Target: ionisation energy of 7.69 eV, tolerance 0.06 eV. Candidates: 15 films that contain sulfur. Method: PBEsol. Program: the unnamed code. Calculations are made one candidate at a time. The candidates and their band gap, as obtained in earlier calculations:

```
candidate          crystal structure                   film  band gap (eV)
Mg2SnS3(010)                    Immm                  5.5 Å           2.02
CdSO4(100)                    Pmn2_1                  6.5 Å           3.05
SrAlGaS4(100)                 P4/nbm                 11.0 Å           2.71
ZnCdSeS(11-20)                   R3m                 12.0 Å           1.43
Sc2TeS2(010)                    Immm                  5.1 Å           1.61
Mg5Se2S3(010)                     Cm                  8.2 Å           2.96
Ag2S3(100)                      Fdd2                 12.0 Å           0.91
Hg2SeS(11-20)                   P3m1                 10.6 Å           0.56
Pb3Se2S(010)                    Immm                 12.1 Å           0.91
CuSbS2(100)                     Pnma                 15.0 Å           0.22
Ga10Hg5Se6S4(010)                  –  9 Å, S at the surface           0.92
Pb2SeS(110)                     P2/m                  7.4 Å           0.80
Lu4S5O(100)                       C2                 14.7 Å           2.41
ScTlS2(11-20)               P6_3/mmc                  3.7 Å           2.43
MgZnCd2S4(11-20)                P3m1                  4.0 Å           2.78
```

Selection rule, valid for films that contain sulfur: a larger band gap mostly indicates a higher ionisation energy, according to earlier results.

Candidate 1: Ag2S3(100). Calculated ionisation energy: 5.42 eV. The value is too low. CdSO4(100), with its larger band gap of 3.05 eV, is calculated next and yields 7.66 eV. With 7.66 eV, CdSO4(100) fulfils the condition, and the search ends after two runs.